## Searching among crystals that contain sulfur for a crystal with a chosen Young's modulus

Which of 13 crystals that contain sulfur has a Young's modulus of 57 GPa, to within 2 GPa? The Young's modulus is calculated for one candidate after another with HSE06 in VASP 6.6.1.

Each candidate's mean nearest-neighbour distance, taken from earlier calculations, appears in the following table.

```json
[
  {"candidate": "Mg2SeS", "structure": "P-4m2", "mean nearest-neighbour distance (Å)": 2.4903},
  {"candidate": "Cd4TeSeS2", "structure": "I-4", "mean nearest-neighbour distance (Å)": 2.6060},
  {"candidate": "MgS", "structure": "wurtzite", "mean nearest-neighbour distance (Å)": 2.4484},
  {"candidate": "AlAgS2", "structure": "P3m1", "mean nearest-neighbour distance (Å)": 2.4115},
  {"candidate": "ScCdPS", "structure": "R3m", "mean nearest-neighbour distance (Å)": 2.5045},
  {"candidate": "Cd2TeS", "structure": "I-42d", "mean nearest-neighbour distance (Å)": 2.6344},
  {"candidate": "InCdPS", "structure": "R3m", "mean nearest-neighbour distance (Å)": 2.5365},
  {"candidate": "MgS", "structure": "zinc blende", "mean nearest-neighbour distance (Å)": 2.4500},
  {"candidate": "AlGa2Ag3S6", "structure": "P31m", "mean nearest-neighbour distance (Å)": 2.4206},
  {"candidate": "Al4CSN2", "structure": "I-42m", "mean nearest-neighbour distance (Å)": 1.9721},
  {"candidate": "Cd2SeS", "structure": "I-42d", "mean nearest-neighbour distance (Å)": 2.5811},
  {"candidate": "Al2GaAg3S6", "structure": "P31m", "mean nearest-neighbour distance (Å)": 2.4140},
  {"candidate": "CdS", "structure": "wurtzite", "mean nearest-neighbour distance (Å)": 2.5496}
]
```

For crystals that contain sulfur, earlier results indicate that Young's modulus mostly falls where mean nearest-neighbour distance is larger. The search uses this to pick candidates.

Starting with AlGa2Ag3S6, the calculation gives 72 GPa. Since the result is above the target, MgS (wurtzite) is chosen next for its larger mean nearest-neighbour distance of 2.4484 Å. Its result is 56 GPa. The search is complete after two runs, since this crystal meets the target.